Finding the thickness of a film with (010) faces at which CaMgC2N4 (C2/m) reaches a given electron affinity

At what thickness of a film with (010) faces does the electron affinity of CaMgC2N4 (C2/m) reach 1.60 eV, to within 0.01 eV? We answer this with calculations using PBEsol in VASP 6.6.1. The setting cannot be varied freely here, because results can be obtained at 3.4, 5.2, 6.9 and 8.6 Å and at no other values.

The first run, at 3.4 Å, gives 1.86 eV. With the first setting taken from one end of the range, the value it gives is too high, and so the search can only continue in one direction. Moving on to 5.2 Å, we obtain 1.74 eV. Since the last step helped but fell short, we go on to 8.6 Å, which gives 1.60 eV. Since this is close enough to the target of 1.60 eV, no further runs are needed.